### Looking through crystals of two elements for a crystal with a given maximum zone-centre phonon frequency without LO shift

This search asks which of 12 crystals of two elements reaches a maximum zone-centre phonon frequency without LO shift of 850.10 cm⁻¹, within 30.00 cm⁻¹. The maximum zone-centre phonon frequency without LO shift is computed for a single candidate at each step, with rVV10 in VASP.

Earlier work has given us the mean nearest-neighbour distance for all candidates, shown in the following table.

```
candidate,structure,mean nearest-neighbour distance (Å)
SnTe,Pnma,3.019
CrBr2,C2/m,2.559
ZnS,zinc blende,2.364
WTe2,R3m,2.774
PtS2,CdI2 type,2.434
SeO2,Aea2,1.673
SnS2,CdI2 type,2.624
SO2,Aea2,1.462
MoS2,R3m,2.436
PdSn,NiAs type,2.792
TeO2,Aea2,1.959
SnO,P4/nmm,2.270
```

Among crystals of two elements, a larger mean nearest-neighbour distance has mostly gone with a lower maximum zone-centre phonon frequency without LO shift in earlier results, which helps us decide what to try. First up is PtS2. Its maximum zone-centre phonon frequency without LO shift is 317.84 cm⁻¹. Too low. We move to SeO2, whose mean nearest-neighbour distance is smaller at 1.673 Å, and get 830.96 cm⁻¹. That matches the target of 850.10 cm⁻¹, so this is the crystal we were looking for, found after two runs.